# Tuning the density of Fe2Ni2Pd3Pt (Amm2) through the strain along [010] under uniaxial stress

The aim is to find the strain along [010] under uniaxial stress at which the density of Fe2Ni2Pd3Pt (Amm2) reaches 11.771 g/cm³ within 0.004 g/cm³. Each run uses EAM in LAMMPS. Only the settings 0, +1.2, +2.4 and +3.6 % are available for calculation.

Run 1 is at 0 % and gives 11.797 g/cm³. The search has so far given a value that is too high. We used the fact that stretching a crystal usually lowers its density to choose the next setting. That setting is +2.4 %. The result is 11.745 g/cm³.

A straight line through the last two runs reaches the target at about +1.2 %. The nearest available setting is +1.2 %, which gives 11.772 g/cm³. This result matches the target of 11.771 g/cm³ within the tolerance. The search ends here, after three runs.

Every run described above appears in the table below, listed in the order it was made.

```
strain (%),density (g/cm³)
0,11.797
2.4,11.745
1.2,11.772
```